The question is which of 9 crystals with the rock-salt structure has an effective hole mass of 0.554 mₑ, within 0.040 mₑ. The effective hole mass is calculated with revTPSS in VASP, one candidate at a time.

For each candidate, the minimum direct gap had already been calculated. These values are as follows.

| candidate | minimum direct gap (eV) |
|---|---|
| BaS | 2.38 |
| SrS | 3.01 |
| BaO | 2.01 |
| NaCl | 5.38 |
| NaI | 3.98 |
| MgS | 4.00 |
| RbBr | 4.68 |
| NaBr | 4.47 |
| NaH | 5.22 |

The choice was guided by earlier results for crystals with the rock-salt structure, in which a larger minimum direct gap usually accompanied a larger effective hole mass.

The first candidate is NaI, whose effective hole mass comes out as 0.804 mₑ.

The result lies above the target, and the search moves to a smaller minimum direct gap. For SrS (3.01 eV) the calculation yields 0.533 mₑ.

This crystal is therefore the one that was sought, and the search ended there.